Problem: at which pressure does the lattice parameter a of Si7Ge3Sn4 (R3m) reach 4.0307 Å, within 0.0040 Å? Calculations with r2SCAN in the unnamed plane-wave code answer this. The set of settings for which results can be obtained is limited to 0, 1.5, 3 and 4.5 GPa.

A first calculation at 1.5 GPa returns 4.0575 Å. With the value too high, the next setting is chosen on the side indicated by physics: pressure usually shortens the lattice parameters. This gives 3 GPa, with the result 4.0296 Å. The deviation from the target 4.0307 Å is within the tolerance. The search ends here.